To find where the lattice parameter a of GaInO3 (R-3) comes to 5.25 Å, within 0.01 Å, we vary the pressure and calculate each setting with PET-OMAD-S in UPET. Only the settings 0, 4, 8 and 16 GPa are available for calculation.

The first run, at 8 GPa, gives 5.18 Å. So far the result is too low, and physics points the way: pressure usually shortens the lattice parameters. The search therefore tries 4 GPa and obtains 5.21 Å.

A straight line through the last two runs reaches the target at about -1.3 GPa. The nearest available setting is 0 GPa, and it gives 5.24 Å. That meets the target of 5.25 Å within the tolerance, so no further runs are needed.